## Setting the lattice parameter a of AlAgSe2 (I-42d) by varying the share of Se replaced by S

For AlAgSe2 (I-42d), the share of Se replaced by S giving a lattice parameter a of 5.910 Å (within 0.010 Å) is determined by a series of PBEsol runs in GPAW. No settings other than 0, 25, 50, 75 and 100 % were considered in the runs.

The first calculation, at 100 %, results in 5.632 Å. The first run was made at the extreme setting and gave a value that is too low, so only settings on one side remain. The next run, at 50 %, gives 5.764 Å. The last step went the right way but not far enough, so 25 %, further on, is tried next. It gives 5.838 Å. Linear estimation from the last two results gives about 1 %. At 0 %, the nearest setting available, 5.909 Å is obtained. This is within the tolerance, and the search is ended.